We want the strain along [0001] under uniaxial stress that brings the effective electron mass of SiO2 (P3_221) to 1.19 mₑ, with a tolerance of 0.08 mₑ. To find it, we run calculations with PBEsol in GPAW at several settings. Keep in mind that the geometries come from an earlier relaxation with PBE. Keep in mind that results can be obtained for 0, +1, +2 and +3 % only, so those are the settings we can check.

Run one is at +1 % and yields 1.43 mₑ. The value is above the target, but a single run does not show the direction. A second run at +3 % gives 3.25 mₑ.

The direction was wrong, so the next setting is 0 %, on the other side. The result is 1.23 mₑ. The result falls within the tolerance, so the search is finished after three runs.

Here is the complete list of runs, in the order in which they were done.

```json
[
  {"strain (%)": 1, "electron mass (mₑ)": 1.43},
  {"strain (%)": 3, "electron mass (mₑ)": 3.25},
  {"strain (%)": 0, "electron mass (mₑ)": 1.23}
]
```